To identify which of 12 crystals of space group P4/mmm that contain nitrogen has a maximum atomic spin moment of 1.08 μB within 0.07 μB, we compute the maximum atomic spin moment of individual candidates sequentially with PBE in SIESTA.

Previously calculated values of the density of states near the Fermi level are available for all candidates and are reported in the table that follows.

| candidate | DOS within 0.2 eV of the Fermi level (states/eV per atom) |
|---|---|
| Mn6Ga2CN | 0.755 |
| NbCrN2 | 0.491 |
| Mn6Zn2BN | 0.641 |
| ZrCrN2 | 0.366 |
| Cd2Fe6CN | 0.958 |
| Mn6Cd2CN | 0.593 |
| FeNiN | 0.749 |
| TaCrN2 | 0.461 |
| Cd2Co6CN | 1.135 |
| HfVN2 | 0.692 |
| VMoN2 | 0.829 |
| Zn2Co6BN | 1.014 |

Earlier results for crystals of space group P4/mmm that contain nitrogen show that those with a higher density of states near the Fermi level mostly have a smaller maximum atomic spin moment. This tendency guides the choice of candidates.

1. The initial candidate, ZrCrN2, returns a maximum atomic spin moment of 2.84 μB.
2. This result is too high, so a crystal with a higher density of states near the Fermi level is chosen next: VMoN2, with a density of states near the Fermi level of 0.829 states/eV per atom. It gives 1.06 μB.

Its result meets the target of 1.08 μB, so this is the crystal that was looked for.